The minimum direct gap of 16 crystals of space group P-4m2 is computed candidate by candidate at the PBEsol level in VASP 6.6.1 until a value of 1.27 eV within 0.09 eV is obtained. The mean nearest-neighbour distance of each candidate, as known from earlier calculations, is listed in the following table.

```
candidate    mean nearest-neighbour distance (Å)
KMgScN2                                   2.2952
MgZn3O4                                   1.9722
GaAl3N4                                   1.9012
Al2SbP                                    2.4727
AlIn5P6                                   2.5030
Ga3InP4                                   2.3840
YInN2                                     2.2019
Al3GaAs2N2                                2.1504
Cs2Sn2I3Cl3                               3.1092
Nb2Co2SiGe                                2.4224
Hf3TiO8                                   2.0168
NbAlO4                                    1.9006
ZnBeTe2                                   2.4962
Zr3SiO8                                   1.9876
Cs2Ge2I3Cl3                               2.9593
CdHgS2                                    2.5324
```

The choice of candidates is guided by earlier results for crystals of space group P-4m2, in which those with a larger mean nearest-neighbour distance mostly show a smaller minimum direct gap.

1. GaAl3N4 is calculated first and gives 3.24 eV.
2. A larger mean nearest-neighbour distance is sought next because the value is too high, and CdHgS2, with a mean nearest-neighbour distance of 2.5324 Å, gives 0.19 eV.
3. A linear estimate from the last two results puts the target near a mean nearest-neighbour distance of 2.3089 Å. The nearest remaining candidate, KMgScN2, with 2.2952 Å, yields 2.41 eV.
4. Linear estimation based on the last two results indicates a mean nearest-neighbour distance of roughly 2.4170 Å. The candidate nearest to this, Nb2Co2SiGe at 2.4224 Å, results in 1.21 eV.

The target of 1.27 eV is thus met by this crystal, and no further candidates were examined.